## Finding the biaxial strain in the (001) plane at which Mg2GeSnN4 (Pc) reaches a wanted band gap

I want the biaxial strain in the (001) plane at which Mg2GeSnN4 (Pc) has a band gap of 3.18 eV, to within 0.01 eV. To find it, I run mBJ calculations in VASP. The geometries come from a prior relaxation with PBEsol. Runs are only possible at -1, 0, +1 and +2 %.

Starting at 0 %, I get 3.14 eV.

This is too low, and one run does not tell me which way to go, so I try -1 %. It gives 3.18 eV. This is within the tolerance, so the search ends here after two runs.